The minimum direct gap across crystals of three elements and the crystal closest to a target

We search 9 crystals of three elements for a minimum direct gap of 4.97 eV, within 0.20 eV, calculating one candidate after another with HSE06@PBE in GPAW 26.7.0. The atoms sit where a prior PBEsol relaxation put them. Here is the mean atomic mass of every candidate, which we know beforehand.

| candidate | structure | mean atomic mass (u) |
|---|---|---|
| HfCdO3 | R32 | 68 |
| CdPb3Te4 | C2/m | 156 |
| NaGaSe2 | I4/mcm | 63 |
| BeSiN2 | I-42d | 16 |
| Al2InN3 | I-4m2 | 35 |
| LiAlO2 | R-3m | 16 |
| HfSi2O6 | C222 | 37 |
| Ba3B2As4 | P2_12_12_1 | 81 |
| CaMgS2 | R-3m | 32 |

We can use what is known for crystals of three elements. In earlier results, those with a higher mean atomic mass mostly had a smaller minimum direct gap, so that is how we pick.

Starting with LiAlO2, we get 8.42 eV. That is too high, so the next pick has a higher mean atomic mass: Ba3B2As4, at 81 u. It gives 2.01 eV. Fit a straight line to the last two results and the target falls at a mean atomic mass of roughly 51 u. We take NaGaSe2, with 63 u, and get 2.58 eV. Below the target, so a lower mean atomic mass is next: CaMgS2 with 32 u. Result: 4.88 eV. CaMgS2 meets the target with 4.88 eV, after four runs.